## Adjusting the minimum direct gap of Zr4HfO10 (I4/m) by varying the biaxial strain in the (100) plane

Target: a minimum direct gap of 5.142 eV for Zr4HfO10 (I4/m), within 0.010 eV, reached by adjusting the biaxial strain in the (100) plane. Method: HSE06, in the unnamed plane-wave code. Structural relaxation was not part of these runs. It had been done before, with PBE. We can perform runs at 0, +0.5, +1 and +1.5 %, but at no other settings.

At 0 %, the starting point, the calculation gives 5.272 eV.

The value obtained at the extreme setting used first is too high. This leaves only the settings on one side to be examined, beginning with +0.5 %, for which the calculation gives 5.256 eV.

Since the last step fell short, the search continues in the same direction to +1.5 %, which gives 5.104 eV.

With the target between the values at +0.5 % and +1.5 %, the next setting is +1 %, which lies between them. The result is 5.171 eV.

The target of 5.142 eV is bracketed by the neighbouring settings +1 % and +1.5 %, but it is reached by neither of them within the tolerance. The smaller deviation belongs to +1 %, with 5.171 eV. Drawing a straight line between the two results, the target would lie at about +1.22 %.